The search concerns which of 13 crystals that contain magnesium has a band gap of 2.9 eV to within 0.1 eV. Candidates are evaluated one by one using WC in FLEUR MaX-R8.1. Prior to these calculations, all structures were relaxed with PBE. For every candidate, the mean atomic mass is already available and is listed below.

| candidate | structure | mean atomic mass (u) |
|---|---|---|
| MgHgTeSe | Pmm2 | 107.9 |
| MgTaO3 | cubic perovskite | 50.7 |
| CaMgCuS3 | P-62c | 37.4 |
| MgZnO2 | Pmn2_1 | 30.4 |
| MgZnO2 | Pmmn | 30.4 |
| Mg4CdO5 | Immm | 29.0 |
| MgAgF3 | cubic perovskite | 37.8 |
| MgTe | wurtzite | 76.0 |
| Mg2ZnPd | Heusler | 55.1 |
| MgHgPtSi | P6_3mc | 112.0 |
| Mg2AsCl | R3m | 39.7 |
| MgO | Pm-3n | 20.2 |
| MgMnSeS | Pmm2 | 47.6 |

Among crystals that contain magnesium, a smaller band gap has mostly been found together with a higher mean atomic mass in earlier work. The selection is guided accordingly. The search begins with CaMgCuS3, for which a band gap of 0.0 eV is calculated. A lower mean atomic mass is sought next because the value is too low, and MgO, with a mean atomic mass of 20.2 u, gives 2.9 eV. With this value, the target of 2.9 eV is reached, and this crystal was taken as the answer after two runs.